Among 11 crystals of space group I4/mcm, we look for one with a volume per atom of 31.29 Å³ within 1.00 Å³, calculating the volume per atom with PBEsol in VASP for one candidate at a time. The mean atomic mass of each candidate is already known and appears in the following table.

| candidate | mean atomic mass (u) |
|---|---|
| Al2Au | 83.6 |
| VN2 | 26.3 |
| TiPdO3 | 40.5 |
| Sr | 87.6 |
| AlAsS3 | 39.6 |
| CsPbBr3 | 116.0 |
| Pb | 207.2 |
| Bi | 209.0 |
| Hf2C | 123.0 |
| GaSb2 | 104.4 |
| Na2Au | 81.0 |

The choice follows a trend from earlier results for crystals of space group I4/mcm: where the mean atomic mass is higher, the volume per atom is mostly larger as well.

We calculate GaSb2 first and obtain 24.29 Å³. This is too low, so we turn to a crystal with a higher mean atomic mass: Hf2C, with 123.0 u, which gives 14.27 Å³. With Hf2C, the search moves away from the target instead of toward it, so the mean atomic mass is not the only factor. To bring the result up, we take a crystal with a higher mean atomic mass, namely Pb at 207.2 u. Its result is 31.56 Å³. This crystal meets the target of 31.29 Å³, and the search stops.